### Setting the strain normal to the plane of GaIn4CuS8 (F-43m) by biaxial strain in the (111) plane

The aim is the biaxial strain in the (111) plane at which the strain normal to the plane of GaIn4CuS8 (F-43m) comes to 0.784 %, within 0.100 %. The runs use PBE in GPAW. Calculations are available only at -2, -1, +1 and +2 %.

The first run, at −2 %, gives 1.467 %. The current value is too high, and a crystal that is stretched in a plane usually gets thinner across it. This points to −1 % as the next setting. It gives 0.727 %. The value falls within the tolerance, and no further runs are needed. An interpolation between runs puts the setting for exactly 0.784 % near −1.08 %.